## Searching among crystals of space group P6_3mc for a target volume per atom

Among 12 crystals of space group P6_3mc, we look for a volume per atom of 9.5 Å³, allowing a tolerance of 0.5 Å³. The volume per atom is computed with PBEsol in VASP 6.6.1, one candidate at a time.

Each candidate's mean atomic mass is available beforehand and is shown below.

| candidate | mean atomic mass (u) |
|---|---|
| KF | 29.05 |
| PtS2 | 86.40 |
| BN | 12.41 |
| HfCuSn | 120.25 |
| LiH | 3.97 |
| AlN | 20.49 |
| LiF | 12.97 |
| BBi | 109.89 |
| GaN | 41.87 |
| C | 12.01 |
| ZnS | 48.72 |
| TiO2 | 26.62 |

The choice of the next candidate follows a tendency seen in earlier results for crystals of space group P6_3mc, where a higher mean atomic mass mostly goes with a larger volume per atom.

1. A first calculation for HfCuSn yields 17.9 Å³.
2. The result lies above the target. Moving to a lower mean atomic mass, we calculate ZnS (mean atomic mass 48.72 u) and find 19.2 Å³.
3. Against the expected trend, ZnS moves the result away from the target, which shows that the mean atomic mass is not all that counts. We continue the search. With the result above the target, we continue with LiH, whose mean atomic mass is lower at 3.97 u. It gives 8.8 Å³.
4. A linear estimate from the last two results places the target near a mean atomic mass of 6.98 u. The closest remaining candidate is C (12.01 u), which yields 9.2 Å³.

With this result, the crystal sought has been found, after four runs in total.